The 14 crystals that contain niobium considered here are calculated one at a time with PET-OMAD-S in UPET, until one gives a maximum zone-centre phonon frequency without LO shift of 605.6 cm⁻¹ within 20.0 cm⁻¹. For all candidates the mean atomic mass is available in advance:

| candidate | structure | mean atomic mass (u) |
|---|---|---|
| NbWO5 | I4mm | 51.0 |
| TaNbAs2 | R-3m | 105.9 |
| HfTaNb4N6 | Amm2 | 67.9 |
| Nb2W3 | I4/mmm | 147.5 |
| TaNbN2 | Pc | 75.5 |
| TiNb2Al | P4/mmm | 65.2 |
| NbWMo2 | Pm | 117.2 |
| Nb2AsP | Cm | 72.9 |
| Nb2W | P-3m1 | 123.2 |
| Nb2W3 | Fmmm | 147.5 |
| HfNbSiC | R3m | 77.9 |
| TaNb2CN2 | P-6m2 | 67.8 |
| NbPt2Si3 | Pmc2_1 | 94.6 |
| TiNb2Si6 | C222 | 44.7 |

Earlier results for crystals that contain niobium show that those with a higher mean atomic mass mostly have a lower maximum zone-centre phonon frequency without LO shift. This guides the choice of candidate.

1. The search begins with TaNbAs2, which gives 236.1 cm⁻¹.
2. The value lies below the target, so NbWO5, whose mean atomic mass of 51.0 u is lower, is calculated next, giving 964.6 cm⁻¹.
3. A straight line through the last two results puts the target at a mean atomic mass of about 78.1 u. Of the candidates left, HfNbSiC comes nearest (77.9 u), and it gives 627.3 cm⁻¹.
4. The value lies above the target, so NbPt2Si3, whose mean atomic mass of 94.6 u is higher, is calculated next, giving 418.8 cm⁻¹.

The mean atomic mass of the wanted crystal should lie between 77.9 u and 94.6 u, on the evidence of the results so far and the rule behind the search. No untried candidate is to be found there, so the search stopped after four runs. The nearest result was 627.3 cm⁻¹, for HfNbSiC.